# Density of HfO2 (Pca2_1) as a function of strain along [010] under uniaxial stress

The question is: what strain along [010] under uniaxial stress brings the density of HfO2 (Pca2_1) to 10.806 g/cm³, to within 0.006 g/cm³? The calculations use PBEsol in ABINIT 10.8.3. Runs can be done at -2.4, -1.6, -0.8 and 0 %, and at no other setting.

The first run, at 0 %, gives 10.695 g/cm³. The next run uses −0.8 % and gives 10.732 g/cm³. This choice follows from two facts: the value so far is too low, and stretching a crystal usually lowers its density. The linear estimate from the last two runs is about −2.40 %. At −2.4 %, the nearest available setting, the result is 10.809 g/cm³. The value is close enough to the target of 10.806 g/cm³, so no further run is needed.